The aim is to find the strain along [11-20] under uniaxial stress at which the uniaxial stress of ZrSe2 (CdI2 type) equals 0.844 GPa to within 0.200 GPa. I use LDA calculations carried out with SIESTA 5.4.2. Only the settings -1.6, -0.8, +0.8 and +1.6 % could be computed, so the answer has to be chosen from among them.

The initial run at -1.6 % gives a value of -1.757 GPa.

At this point my result was too low. It is known that more stretching needs more tensile stress, so the next setting I chose was -0.8 %, and it yielded -0.916 GPa.

From a linear estimate based on the last two runs, I expect the target near +0.87 %. I run the closest available setting, +0.8 %, and obtain 0.906 GPa.

This matches the target of 0.844 GPa within the tolerance, so I stopped the search after three runs.

The runs are summarized below in the order in which they were made.

| strain (%) | uniaxial stress (GPa) |
|---|---|
| -1.6 | -1.757 |
| -0.8 | -0.916 |
| 0.8 | 0.906 |